Among 14 films with (0001) faces, a crystal with an ionisation energy of 3.5 eV is sought, within a tolerance of 0.1 eV. Each candidate is calculated in turn, with PBEsol in SIESTA 5.4.2. From previous calculations, the following values of the band gap are known for the candidates.

\begin{tabular}{lrrr}
\hline
candidate & crystal structure & film & band gap (eV) \\
\hline
Ge3N4(0001) & P6\_3/m & 6.2 Å & 1.207 \\
GaInO3(0001) & R-3 & 9.4 Å & 1.932 \\
Lu2O3(0001) & P-3m1 & 16.9 Å & 3.648 \\
SiO2(0001) & P3\_221 & 12.7 Å & 3.852 \\
In2O3(0001) & R-3c & 12.3 Å & 1.232 \\
La2O3(0001) & P-3m1 & 12.1 Å & 4.002 \\
Ge15As2N18(0001) & – & 8 Å, As at the surface & 0.848 \\
Ge15P2N18(0001) & – & 8 Å, P at the surface & 0.910 \\
LaCl3(0001) & P6\_3/m & 8.8 Å & 3.837 \\
Ge(0001) & P6\_3/mmc & 9.9 Å, H-capped & 0.193 \\
Si3N4(0001) & P6\_3/m & 7.3 Å & 1.745 \\
Ge15Sb2N18(0001) & – & 8 Å, Sb at the surface & 0.724 \\
Si4Br(0001) & – & 13 Å, H-capped, Br at the surface & 0.495 \\
Li2AgP(0001) & P6\_3/mmc & 3.8 Å & 0.179 \\
\hline
\end{tabular}

For films with (0001) faces, previous results indicate that the ionisation energy is mostly higher when the band gap is larger. This is used to order the candidates.

First, Ge15Sb2N18(0001) was calculated, giving 5.0 eV.

The result exceeds the target. The next candidate is therefore Li2AgP(0001), whose band gap is smaller at 0.179 eV. Its result was 1.7 eV.

A linear estimate from the last two results placed the target at a band gap of about 0.476 eV. The nearest candidate left was Si4Br(0001) (0.495 eV), which gave 4.8 eV.

The straight line through the two latest results met the target at a band gap of about 0.362 eV, and Ge(0001), at 0.193 eV, was the nearest candidate left. It gave 4.3 eV.

The search ends here without a match. On the results so far and the rule that guided the search, the wanted crystal should have a band gap between 0.179 eV and 0.193 eV, yet none of the untried candidates falls in that range. The closest result was that of Ge(0001), at 4.3 eV.